## A screen of crystals with the spinel structure by Young's modulus

Which of 11 crystals with the spinel structure has a Young's modulus of 134 GPa, within 5 GPa? The Young's modulus is calculated for one candidate at a time. The calculations use MACE-MPA-0 in MACE 0.3.16.

The mean nearest-neighbour distance of every candidate is known from earlier calculations. Here they are.

```
candidate  mean nearest-neighbour distance (Å)
CrIn2O4                                   2.14
Hf2SiN4                                   1.92
Ga2CuO4                                   2.00
CaFe2Se4                                  2.51
Co2CuTe4                                  2.56
Sc2CdO4                                   2.15
MgCo2O4                                   1.96
PdRh2O4                                   2.08
Ni2CuTe4                                  2.57
Zr2AuSe4                                  2.62
MgIr2O4                                   2.05
```

For crystals with the spinel structure, earlier results link two properties. When the mean nearest-neighbour distance is larger, the Young's modulus is mostly lower. The search follows this trend.

PdRh2O4 is calculated first. The result is 41 GPa.

The value is too low. The next crystal, MgCo2O4, has a smaller mean nearest-neighbour distance: 1.96 Å. It gives 163 GPa.

A linear estimate from the last two results gives a mean nearest-neighbour distance of about 1.99 Å. Ga2CuO4 is nearest among those left. Its mean nearest-neighbour distance is 2.00 Å, and it gives 134 GPa.

The search ends here. This crystal is the one sought.